The question is at which pressure the change in volume per atom of Li2Co3NiO8 (R3m) reaches −1.116 %, within 0.100 %. I answered it with MACE-MPA-0 calculations in MACE. Runs are only possible at 1.5, 3, 4.5 and 6 GPa, so I'll stick to those.

My first run was at 6 GPa, which gives −3.648 %. A run at one limit of the range gave a value that is too low. The search can only move inward from there. Next comes 4.5 GPa, with a result of −2.881 %. A linear estimate from the last two runs gives roughly 1.0 GPa, so the next run was at 1.5 GPa, the closest I can do, with −1.078 %. That meets the target within the tolerance, after three runs.